### Setting the pressure to match a wanted volume per atom for AlGa2In3N6 (Cm)

The question here is at which pressure the volume per atom of AlGa2In3N6 (Cm) reaches 13.409 Å³, within 0.070 Å³. We answer it with PBE calculations in VASP 6.6.1. The settings available for a run are 0, 4, 8 and 12 GPa, and nothing in between.

Our first setting is 8 GPa, which gives 12.966 Å³.

So far the value is too low, and pressure lowers the volume per atom. That points to 0 GPa as the next setting, and it gives 13.627 Å³.

A linear estimate from the last two runs suggests 2.6 GPa. The nearest setting on offer is 4 GPa, and it gives 13.275 Å³.

Between 0 GPa and 4 GPa, two adjacent settings, the result crosses 13.409 Å³, but neither lands within the tolerance. The nearest result is 13.275 Å³, from 4 GPa. Interpolating linearly between them gives an estimate of about 2.5 GPa.